Goal: a uniaxial stress of -1.542 GPa for Fe4Co5Ni (P4/mmm), within 0.200 GPa, by choosing the strain along [100] under uniaxial stress. Method: EAM, run in LAMMPS 22 Jul 2025. Runs are available only at -3, -1.5, +1.5 and +3 %.

The search starts at +3 %, which gives 1.518 GPa. So far the value is too high. We know that more stretching needs more tensile stress. The search therefore moves to +1.5 %. The result is 0.784 GPa. Draw a straight line through the last two results. It meets the target near -3.3 %. We run the nearest setting, -3 %, and get -1.623 GPa. The target was -1.542 GPa. This result lies within the tolerance, so we stop after three runs.